The aim is to find, among 12 films with (100) faces, one with an electron affinity of 6.439 eV (tolerance 0.200 eV). Each candidate is calculated in turn with PBEsol in GPAW 26.7.0.

The mean nearest-neighbour distance of each candidate is known from earlier calculations and listed below.

| candidate | crystal structure | film | mean nearest-neighbour distance (Å) |
|---|---|---|---|
| Li3ICl2(100) | I4/mmm | 11.6 Å | 2.52 |
| RbLiS(100) | P4/nmm | 13.1 Å | 2.70 |
| TiSiO4(100) | Cmmm | 15.6 Å | 1.80 |
| Al2GaAs3(100) | I-4m2 | 4.0 Å | 2.40 |
| Y2TeO2(100) | I4/mmm | 7.8 Å | 2.32 |
| GaInSe2(100) | Pmn2_1 | 7.9 Å | 2.54 |
| BaTe3(100) | P-42_1m | 4.0 Å | 3.13 |
| GeSnO4(100) | Cmmm | 12.9 Å | 1.91 |
| MgGeO3(100) | C2/m | 5.3 Å | 1.87 |
| AlGa2As3(100) | Imm2 | 6.0 Å | 2.45 |
| Rb4PCl(100) | Pmn2_1 | 10.7 Å | 3.23 |
| Al3As2P(100) | I-4m2 | 6.0 Å | 2.40 |

Earlier results for films with (100) faces show that those with a larger mean nearest-neighbour distance mostly have a smaller electron affinity, which guides the choice.

For Li3ICl2(100), the first candidate, the result is 1.885 eV.

Below the target, hence TiSiO4(100) next, whose mean nearest-neighbour distance of 1.80 Å is smaller. Result: 6.572 eV.

The target, 6.439 eV, is met within tolerance, so the search ends with this crystal after two runs.